# Search over volume per atom for a target pressure of Na (Pm-3m)

Which volume per atom gives Na (Pm-3m) a pressure of 0.5 GPa, to within 0.1 GPa? This is determined by calculations with revPBE in the unnamed plane-wave code. The available settings are 37.267, 38.961, 40.655, 42.349, 44.043, 45.737 and 47.431 Å³, and runs at any other setting are not possible.

The first run, at 42.349 Å³, gives 0.0 GPa. Because a smaller volume means a higher pressure, a value that is too low calls for a move toward 38.961 Å³. That run gives 0.5 GPa. This is within the tolerance, and the search ends after two runs.